Among 8 crystals that contain palladium, which one has a net spin moment per atom of 1.926 μB? The tolerance is 0.030 μB. Candidates are calculated one after another with PBEsol in FLEUR. The crystal structures were relaxed beforehand with PBE.

Earlier calculations provide one density of states near the Fermi level per candidate. The table lists these values.

```
candidate,DOS within 0.2 eV of the Fermi level (states/eV per atom)
Fe2Ni3Pd2Ru (Pmm2),1.12
MnNiPdPt (Pmmm),0.94
FeNiPdPt (Pmmm),0.84
NdPd2As2 (I4/mmm),3.49
Mn2ZnPd (P4/mmm),0.63
Fe3Co2Pd (P4/mmm),0.69
Co2PdPt (Pmmm),1.24
MnFePd5Pt (Pmmm),0.77
```

Earlier results indicate a rule for crystals that contain palladium. Those with a higher density of states near the Fermi level mostly show a smaller net spin moment per atom. The search relies on this rule.

The search begins with Co2PdPt, which gives a net spin moment per atom of 1.136 μB.

The result falls short of the target. So we choose Mn2ZnPd, whose density of states near the Fermi level is lower at 0.63 states/eV per atom. Its result is 1.933 μB.

The tolerance is met by this crystal. The search took two runs in total.